I looked for a crystal among 10 crystals that contain zinc with a minimum direct gap of 0.31 eV, give or take 0.07 eV. Each candidate was calculated in turn with LDA in GPAW.

The table below gives the mean nearest-neighbour distance of each candidate, taken from earlier calculations.

| candidate | structure | mean nearest-neighbour distance (Å) |
|---|---|---|
| BaZnFeH6 | F-43m | 1.782 |
| Zn3Te2Se | P3m1 | 2.496 |
| ZnInPS | R3m | 2.362 |
| YZnAgP2 | P3m1 | 2.514 |
| ZnAlInS4 | I-4 | 2.290 |
| MgZn3O4 | P-4m2 | 1.941 |
| Li6ZnCl8 | Fm-3m | 2.456 |
| SrZn2As2 | P-3m1 | 2.605 |
| ZnHgS2 | R3m | 2.345 |
| Zn2SeS | P-4m2 | 2.329 |

The choice follows a trend seen earlier among crystals that contain zinc, where a larger mean nearest-neighbour distance mostly goes with a smaller minimum direct gap. The first candidate is MgZn3O4, and its minimum direct gap comes out as 1.27 eV. To bring the value down I chose Zn2SeS, with a larger mean nearest-neighbour distance (2.329 Å). It gives 1.60 eV. Zn2SeS broke the rule of thumb, moving away from the target, so mean nearest-neighbour distance is only a rough guide. The search continued. To bring the value down I chose SrZn2As2, with a larger mean nearest-neighbour distance (2.605 Å). It gives 0.32 eV. That is close enough to 0.31 eV, so the search ends with this crystal.